## Value of share of As replaced by P giving a required volume per atom for GaInSbAs (Pm)

Which share of As replaced by P gives GaInSbAs (Pm) a volume per atom of 28.4 Å³, within 0.1 Å³? This is determined with PBEsol in VASP. No settings other than 0, 33.3, 66.7 and 100 % are available for runs.

At 100 % the result is 26.8 Å³.

Run one, at the limit of the range, gave too low a value, which leaves the settings on one side. Of these, 66.7 % is next and yields 27.4 Å³.

By a straight line through the last two runs, the target lies near 11 %. At 0 %, the nearest available setting, the result is 28.4 Å³.

That is close enough to the target, so the search stops here.